We look for a Young's modulus of 64 GPa, within 4 GPa, among 12 crystals that contain arsenic. Each candidate gets its own MACE-MPA-0 calculation in MACE 0.3.16. Below are the candidates with their volume per atom, taken from earlier calculations.

| candidate | volume per atom (Å³) |
|---|---|
| Ta2Nb3As5 (C2/m) | 18.59 |
| B6Sb5As (Cm) | 17.80 |
| AlIn2As3 (Cm) | 27.36 |
| La4As3N (Pm-3m) | 27.28 |
| CaBiAsO6 (P312) | 13.62 |
| Al2GaSb2As (Imm2) | 27.66 |
| EuCd2SbAs (P-3m1) | 27.84 |
| Al5As4P (Cm) | 22.81 |
| La4Zn8As3PC4 (I4mm) | 18.92 |
| AlGa3InAs5 (C2) | 24.81 |
| Cd2AsI (R-3m) | 28.00 |
| MgAs2O6 (P4_2/mnm) | 9.91 |

We rely on a trend seen in crystals that contain arsenic. There, the Young's modulus is mostly lower when the volume per atom is larger. The trend applies only to crystals that contain arsenic.

The first candidate is La4Zn8As3PC4. Its Young's modulus comes out at 83 GPa.

The result is above the target, so we pick a crystal with a larger volume per atom. This is AlGa3InAs5, with 24.81 Å³. It yields 72 GPa.

Above target. We move to a larger volume per atom and calculate La4As3N, at 27.28 Å³. This gives 111 GPa.

The result for La4As3N moved away from the target, against the rule of thumb. So the volume per atom is not all that counts. The search continues. Since the result is too high, the next choice is EuCd2SbAs, with a larger volume per atom of 27.84 Å³. The calculation gives 45 GPa.

Below target. We move to a smaller volume per atom and calculate AlIn2As3, at 27.36 Å³. This gives 63 GPa.

This crystal meets the target. No further candidates are needed.